The question is at which share of Ge replaced by Sn the Poisson's ratio of Si3Ge (R3m) reaches 0.2291, within 0.0010. I answer it with PBEsol calculations in the unnamed code. Keep in mind that the setup allows 0, 33.3, 66.7 and 100 % and nothing else.

Starting at 0 %, I get a value of 0.2237. A value below the target came from the very first run, which used an extreme setting. Only the settings on the opposite side are left, and 33.3 % is tried next, giving 0.2290. It falls within the tolerance, which ends the search after two runs.